Which strain along [001] under uniaxial stress brings the mean nearest-neighbour distance of NbMo3Se8 (Pmm2) to 2.528 Å, within 0.001 Å? r2SCAN+D3(BJ) calculations in VASP 6.6.1 give the answer. The only available settings are -3, -1.5, 0, +1.5 and +3 %.

At -3 %, the first run gives 2.519 Å.

Because stretching a crystal usually moves its atoms apart, a value that is too low points to 0 % as the next setting. It gives 2.537 Å.

A straight line through the last two runs reaches the target at about -1.5 %. The nearest available setting, -1.5 %, gives 2.528 Å.

The target, 2.528 Å, is reached within tolerance, so the search ends here after three runs.

For reference, here are all runs described above, in the order they were made:

| strain (%) | mean nearest-neighbour distance (Å) |
|---|---|
| -3 | 2.519 |
| 0 | 2.537 |
| -1.5 | 2.528 |